Which of 12 crystals that contain nitrogen has a minimum direct gap of 0.49 eV, within 0.08 eV? To find out, we run LDA calculations in SIESTA 5.4.2, one candidate per run. For the structures, we used ones already relaxed with r2SCAN, a separate method from the one used here.

The table gives the mean atomic mass for all the candidates, known beforehand.

| candidate | structure | mean atomic mass (u) |
|---|---|---|
| ScAlGa2N4 | Pm | 33 |
| YGa2N3 | C2/c | 45 |
| Si3Ge3N8 | Imm2 | 30 |
| AlIn2BN4 | Pm | 40 |
| Mg2AsN3 | Cmc2_1 | 28 |
| ScAl3B4N8 | Pm | 18 |
| B6PN5 | Cm | 14 |
| Zr3Ge3N8 | R3 | 43 |
| ScIn3Bi2N6 | C2 | 74 |
| Sc2Al2In3N7 | R3m | 42 |
| Sc4Al3N7 | R-3m | 26 |
| Y3In2N5 | Immm | 57 |

Here is what guides the choice: among crystals that contain nitrogen, a higher mean atomic mass mostly goes with a smaller minimum direct gap, going by earlier results. First up is Sc2Al2In3N7, at 1.99 eV. The result exceeds the target, and the search turns to a higher mean atomic mass. The choice is ScIn3Bi2N6, at 74 u, which yields 0.49 eV. Here we have it: this crystal is the one we wanted.